### Searching among crystals of space group P3m1 that contain nitrogen for a given estimated Vickers hardness

Task: among 11 crystals of space group P3m1 that contain nitrogen, find one with an estimated Vickers hardness of 9.30 GPa ± 0.40 GPa. Each candidate is calculated separately with MACE-MPA-0 in MACE 0.3.16. Table: formation energy of each candidate, from earlier calculations.

```
candidate	formation energy (eV/atom)
In2PN	0.0332
AlIn3P3N	-0.1782
GaBPN	-0.3080
Al2PN	-0.7997
Ga3AlN4	-0.7635
AlGaIn6N8	-0.2094
Ga2PN	-0.2067
Al3PN2	-0.9548
In6As3P2N	-0.1008
B2PN	-0.2853
Al2Ga6As7N	-0.3184
```

In earlier results for crystals of space group P3m1 that contain nitrogen, formation energies and estimated Vickers hardnesses mostly move in opposite directions: a higher formation energy, a lower estimated Vickers hardness. The selection follows this trend. We start with Ga2PN and obtain 5.46 GPa. The value falls short of the target, so the next candidate has a lower formation energy. GaBPN, at -0.3080 eV/atom, gives 9.02 GPa. That is the crystal sought. Search complete after two runs.